For LaPt5 (P6/mmm), the biaxial strain in the (0001) plane is varied until the strain normal to the plane reaches 1.21 % within 0.20 %. Each run is a SevenNet-l3i5 calculation in SevenNet 0.13.0. The data set covers -3, -1.5, +1.5 and +3 % and no intermediate settings.

First, at -3 %: 2.39 %.
It is known that a crystal that is stretched in a plane usually gets thinner across it. With the current value too high, the next setting is -1.5 %, and it gives 1.18 %.
Since this lies within the tolerance of the target, no further runs are needed.